# How to screen crystals that contain barium for a target maximum atomic spin moment

In this example, the question is which of 8 crystals that contain barium has a maximum atomic spin moment of 2.5 μB, within 0.1 μB. We calculate the maximum atomic spin moment for one candidate at a time, using LDA in SIESTA. For the geometry, the structures were taken as relaxed earlier with PBEsol.

Here is the density of states near the Fermi level of every candidate, taken from earlier calculations:

| candidate | DOS within 0.2 eV of the Fermi level (states/eV per atom) |
|---|---|
| Ba2CoWO6 (Fm-3m) | 0.459 |
| BaHfFe2O6 (P4/mmm) | 0.522 |
| BaSrRu2O6 (Fm-3m) | 0.777 |
| Ba2NbFeO6 (P4/mmm) | 0.263 |
| Ba2CoAg2Se2O2 (I4/mmm) | 0.506 |
| Ba2VFeO6 (Pmm2) | 0.274 |
| BaCoNiAs2 (I-4m2) | 1.005 |
| BaCrSb2 (I4/mmm) | 0.744 |

Since earlier results for crystals that contain barium show that a higher density of states near the Fermi level mostly comes with a smaller maximum atomic spin moment, the density of states near the Fermi level gives us a hint about where to look.

First on the list is Ba2CoAg2Se2O2, which gives a maximum atomic spin moment of 1.9 μB. Because the result is too low, we choose Ba2CoWO6, whose density of states near the Fermi level of 0.459 states/eV per atom is lower. Its result is 2.5 μB. That value is close enough to the target of 2.5 μB, and this crystal is the one the search was after. It took two runs.